At which shear strain between [1-100] and [0001] does the mean nearest-neighbour distance of Bi5SbSe6 (P3m1) reach 2.9157 Å, within 0.0010 Å? Calculations with PET-OMat-S+D3(BJ) in UPET answer this. The available settings are limited to 0, +2.25, +4.5 and +6.75 %.

At 0 % the result is 2.9238 Å. Because the first run, at the end of the range, already came out too high, the search moves to the remaining side and continues with +2.25 %: 2.9158 Å. That is close enough to the target, so the search stops here.